Which of the crystals with the cubic perovskite structure reaches a chosen elastic constant C11

We look among 9 crystals with the cubic perovskite structure for one whose elastic constant C11 equals 386 GPa to within 10 GPa. Each candidate in turn receives an optB88-vdW calculation in SIESTA 5.4.2.

The following table gives, for every candidate, the formation energy known from earlier calculations.

\begin{tabular}{lr}
\hline
candidate & formation energy (eV/atom) \\
\hline
SrTaO3 & -3.3813 \\
RbHgBr3 & -1.4164 \\
GaBiO3 & -1.5483 \\
YAlO3 & -3.6025 \\
LaGaO3 & -2.9296 \\
KPbCl3 & -1.6851 \\
BaTaO3 & -3.3996 \\
KHgCl3 & -1.4461 \\
CaTaO3 & -3.2534 \\
\hline
\end{tabular}

The choice of the next candidate follows a trend seen in earlier results for crystals with the cubic perovskite structure: a higher formation energy mostly comes with a lower elastic constant C11. We begin with LaGaO3, which gives 318 GPa. Too low a value calls for a lower formation energy. With -3.3813 eV/atom, SrTaO3 fits, and its calculation yields 391 GPa. The crystal therefore satisfies the condition, and the search stops here.